Task: find the biaxial strain in the (0001) plane at which the density of TaNbCo4 (R-3m) reaches 11.04 g/cm³, within 0.02 g/cm³. Calculations use MACE-MPA-0 in MACE 0.3.16. The run grid is fixed at 0, +1.5, +3 and +4.5 %. Points between these settings cannot be run.

Start at +1.5 %. Result: 10.89 g/cm³. The value so far is too low. Since stretching a crystal usually lowers its density, the next setting is 0 %. It gives 11.05 g/cm³.

The result is close enough to 11.04 g/cm³. The search ends here, after two runs. An exact 11.04 g/cm³ would fall near +0.09 %, interpolated between runs.